The aim is to find the strain along [110] under uniaxial stress at which SrCu2O2 (I4_1/amd) attains a static permittivity of 14.0, to within 0.1. Calculations with r2SCAN in the unnamed plane-wave code provide the answer. Runs are available at -1.6, -0.8, 0, +0.8 and +1.6 % and at no other settings.

Starting at 0 %, we find 13.6. The first value is too low, but the way up is not yet clear. A run at -0.8 % gives 13.4. A straight line through the last two runs reaches the target at about +1.60 %. The nearest available setting is +1.6 %, and it gives 14.1. With this result inside the tolerance, the search concludes.